This section determines the biaxial strain in the (10-10) plane at which the mean nearest-neighbour distance of AlGa5N6 (P3m1) reaches 1.899 Å, within 0.002 Å. The question is answered by calculations with r2SCAN in the unnamed code. Only the settings -3.6, -2.4, -1.2 and 0 % are accessible to calculation.

The first run, at −1.2 %, gives 1.919 Å. It is known that stretching a crystal usually moves its atoms apart. As the value at this stage is too high, the search proceeds to −3.6 %, which gives 1.898 Å. The result is therefore close enough to the target of 1.899 Å, and the search ends after two runs. Interpolating between the calculated points, the target of exactly 1.899 Å would be reached at approximately −3.49 %.